## Selecting from crystals that contain magnesium by band gap

The target is a band gap of 3.987 eV, with a tolerance of 0.100 eV. We compute candidates from 12 crystals that contain magnesium one after the other, using GLLB-SC in GPAW 26.7.0. We take the crystal structures as relaxed with r2SCAN and do not relax them again.

The candidates and their known mean atomic mass are:

```
candidate          mean atomic mass (u)
Sr2MgWO6 (Fm-3m)                  47.94
MgCdSeS (Pmm2)                    61.94
MgSnSe3 (R-3)                     75.99
MgZnCd2Te4 (Pm)                  103.11
MgCdS2 (P3m1)                     50.21
MgSe (rock salt)                  51.64
MgCdSe2 (P3m1)                    73.66
MgVAsO6 (Cm)                      27.35
MgIn4HgS8 (F-43m)                 67.19
Mg2ZnCdSe2S2 (Cm)                 56.06
MgGeO3 (Cm)                       28.99
Ba2MgWO6 (Fm-3m)                  57.88
```

Among crystals that contain magnesium, a higher mean atomic mass has mostly gone together with a smaller band gap in earlier results, and the search makes use of this.

We start with MgCdSe2. The calculation gives 2.651 eV. This is too low, so we take a crystal with a lower mean atomic mass next: MgSe, whose mean atomic mass is 51.64 u. It gives 3.942 eV. This crystal matches the target of 3.987 eV, and the search stops after two runs.